**Sr2ZrNbO6 (P4/mmm): lattice parameter c as controlled by pressure**

Using revPBE in SIESTA 5.4.2, the pressure was adjusted from run to run to bring the lattice parameter c of Sr2ZrNbO6 (P4/mmm) to 8.23 Å, within 0.01 Å. The available settings are limited to 0, 4, 8 and 16 GPa.

At 0 GPa, the starting point, the result is 8.29 Å. It is known that pressure usually shortens the lattice parameters. As the value at this point was too high, 4 GPa was chosen next and returned 8.23 Å. That lies close enough to 8.23 Å, and the search stops after two runs.